# Selection of a crystal by surface energy among films that contain silver

This section searches 11 films that contain silver for a surface energy of 0.77 J/m², within 0.04 J/m². Calculations are done individually with Quantum ESPRESSO, using LDA. Values of mean nearest-neighbour distance for each candidate, from earlier calculations, are listed below.

```
candidate       crystal structure    film  mean nearest-neighbour distance (Å)
YAg2(100)                  I4/mmm   5.4 Å                                2.907
AgAu2Sn(11-20)              P-6m2   4.2 Å                                2.684
AgTcO4(001)                I4_1/a  11.1 Å                                1.837
Ag2PdSn(100)                 Pmmn   4.6 Å                                2.681
SrAlAg2Sb(100)               I4mm   4.4 Å                                2.707
Cu3AgO2(110)                 Cmce   8.7 Å                                1.878
Ag3Hg(111)             Cu3Au type   4.7 Å                                2.844
AgSe(010)                    C2/c   8.2 Å                                2.598
GaAgO2(11-20)                P3m1   7.7 Å                                1.907
ZnAg3(010)                   C2/m   5.7 Å                                2.605
Ag3Au(001)                   C2/m   9.8 Å                                2.778
```

Earlier results for films that contain silver show that those with a larger mean nearest-neighbour distance mostly have a higher surface energy. This guides the choice of candidates.

1. GaAgO2(11-20) is calculated first and gives 0.10 J/m².
2. Since the value is below the target, AgSe(010) is chosen next for its larger mean nearest-neighbour distance of 2.598 Å. It yields 0.78 J/m².

This meets the target of 0.77 J/m², so the search ends with this crystal after two runs.